Which of 10 crystals that contain selenium has an effective electron mass of 0.441 mₑ, within 0.020 mₑ? We calculate the effective electron mass with optB88-vdW in SIESTA 5.4.2, one candidate at a time. Before these calculations, the structures had been relaxed with another method, r2SCAN+D3(BJ).

The minimum direct gap of each candidate is known from earlier calculations and is listed below.

| candidate | structure | minimum direct gap (eV) |
|---|---|---|
| BiAsTeSe2 | R3m | 0.6 |
| ScAsTeSe2 | R3m | 0.4 |
| ZrSnSe2S2 | P3m1 | 1.3 |
| HfSeS | P2_1/m | 0.9 |
| GaInSe2 | P3m1 | 0.5 |
| HfSnSe2S2 | P3m1 | 1.3 |
| In3Se2S | Cm | 0.5 |
| HfSeS | C2/m | 0.9 |
| Pt2Sn2SeS7 | Cm | 1.4 |
| GaIn3Se3S | P3m1 | 0.5 |

Earlier results for crystals that contain selenium show that those with a larger minimum direct gap mostly have a larger effective electron mass. We use this to guide the choice of the next candidate.

1. The first candidate is GaInSe2, with an effective electron mass of 0.099 mₑ.
2. Too low. The next choice is ZrSnSe2S2, with a larger minimum direct gap of 1.3 eV, and it yields 0.438 mₑ.

With a result this close to 0.441 mₑ, this crystal is the answer, found after two runs.